### Searching films that contain indium for a given surface energy

The task is to find, among 13 films that contain indium, one whose surface energy is 0.46 J/m² within 0.05 J/m². The surface energy comes from PET-OMAD-S calculations in UPET 0.3.1, run for one candidate at a time. Earlier calculations give the mean nearest-neighbour distance for every candidate, listed below.

| candidate | crystal structure | film | mean nearest-neighbour distance (Å) |
|---|---|---|---|
| GaInAs2(11-20) | R3m | 12.5 Å | 2.492 |
| InCuAg2(11-20) | P3m1 | 7.4 Å | 2.626 |
| Sc4InN5(110) | I4/mmm | 4.5 Å | 2.136 |
| Ga3In2As5(11-20) | R3m | 8.2 Å | 2.480 |
| InP(110) | zinc blende | 12.6 Å | 2.526 |
| GaInTeS(100) | Pmn2_1 | 4.1 Å | 2.570 |
| LaInO3(100) | Pnma | 5.9 Å | 2.153 |
| InAu(110) | P4/mmm | 10.4 Å | 2.886 |
| InBi(001) | P4/nmm | 14.6 Å | 3.072 |
| AlGaInN3(11-20) | P3m1 | 9.9 Å | 1.915 |
| Sc2InN3(10-10) | P-3m1 | 5.6 Å | 2.044 |
| LiInSe2(010) | Pna2_1 | 4.2 Å | 2.485 |
| InN(110) | zinc blende | 7.1 Å | 2.105 |

In earlier results for films that contain indium, the mean nearest-neighbour distance and the surface energy mostly move in opposite directions. A larger mean nearest-neighbour distance therefore points to a lower surface energy, and that guides the choice. Starting with Sc2InN3(10-10), the calculated surface energy is 2.75 J/m². The result is above the target, so I moved to a crystal with a larger mean nearest-neighbour distance, namely InBi(001) at 3.072 Å. It gives 0.24 J/m². From the last two results, the linear estimate is a mean nearest-neighbour distance of about 2.982 Å. Among those left, InAu(110) is nearest with 2.886 Å. It gives 0.46 J/m². That matches the target within the tolerance, so the search stops with this crystal.